## Effective electron mass screening of crystals that contain aluminium against a target value

Using SIESTA with PBEsol+D3, the effective electron mass is calculated for candidates from 15 crystals that contain aluminium, one at a time, until one reaches 0.53 mₑ within 0.02 mₑ. Prior to these calculations, all structures had been relaxed using PBEsol.

Earlier calculations give the following values of band gap for the candidates.

| candidate | structure | band gap (eV) |
|---|---|---|
| AlGaInAs3 | Cm | 0.7 |
| Al3In2SbAs4 | R3m | 0.4 |
| Al5As3P2 | R3m | 1.2 |
| Al3In3As2P4 | Cm | 1.4 |
| AlGa5As4P2 | R3 | 0.9 |
| AlIn2N3 | I-4m2 | 0.6 |
| Al2GaSbP2 | Cm | 0.7 |
| La2AlGaO6 | P4/mmm | 3.4 |
| AlGa2N3 | I-4m2 | 2.5 |
| AlInO3 | R3c | 2.4 |
| LaAl2BiO6 | P4/nbm | 2.9 |
| GaAlN2 | P3m1 | 2.9 |
| Al2CdSe4 | I-4 | 2.2 |
| Al3Ga2Sb4As | R3m | 0.3 |
| AlGa2As2P | P3m1 | 1.2 |

The choice is guided by earlier results for crystals that contain aluminium, in which a larger band gap usually accompanies a larger effective electron mass. The search starts with AlGaInAs3, which gives 0.05 mₑ. This is too low, so a crystal with a larger band gap comes next: La2AlGaO6, whose band gap is 3.4 eV. It gives 0.53 mₑ. This is the crystal that was sought, and the search ends here.